Biaxial strain in the (10-10) plane as a control on the density of Ta3AlC2 (P6_3/mmc)

Using r2SCAN in the unnamed code, we look for the biaxial strain in the (10-10) plane that brings the density of Ta3AlC2 (P6_3/mmc) to 12.7 g/cm³, allowing a tolerance of 0.1 g/cm³. No settings other than -2.4, -1.2, 0, +1.2 and +2.4 % were considered in the runs.

We begin at 0 %, where the calculation yields 12.4 g/cm³.

The current value is too low, and the physics offers a clear guide here: stretching a crystal usually lowers its density. Following this, the search turns to -1.2 %, where the value is 12.7 g/cm³. That result is close enough to the target, so no further runs are needed. In total the search took two runs.